Searching crystals that contain silver for a chosen formation energy

We search among 11 crystals that contain silver for one with a formation energy of -0.32 eV/atom. A difference of 0.03 eV/atom is allowed. Each candidate is calculated in turn with PBEsol in SIESTA 5.4.2. The table shows the volume per atom for each candidate. These values come from earlier calculations.

| candidate | structure | volume per atom (Å³) |
|---|---|---|
| In2Cu3Ag3 | Pm | 15.9 |
| In2CuAgSe4 | Aem2 | 26.4 |
| LiGa2AgSe4 | I-4 | 24.2 |
| GaAgSe2 | I-42d | 25.0 |
| NaAg3I4 | P-43m | 36.4 |
| AgPtMo2 | Pmm2 | 15.3 |
| Al3Ni2Ag | P4/mmm | 13.2 |
| AlAgTeS | R3m | 20.5 |
| GaCu3Ag3Sb | R3m | 15.9 |
| Ag3Au3Sn2 | P-6m2 | 18.6 |
| Ni2AgSn | F-43m | 14.6 |

Earlier results hold a useful hint for crystals that contain silver. Those with a larger volume per atom tend to have a lower formation energy. So the volume per atom guides the search.

We begin with NaAg3I4 and obtain -0.62 eV/atom. The value is below the target. Next comes In2CuAgSe4, whose volume per atom is smaller at 26.4 Å³. The result is -0.32 eV/atom. This is the crystal we want. It took two runs to find it.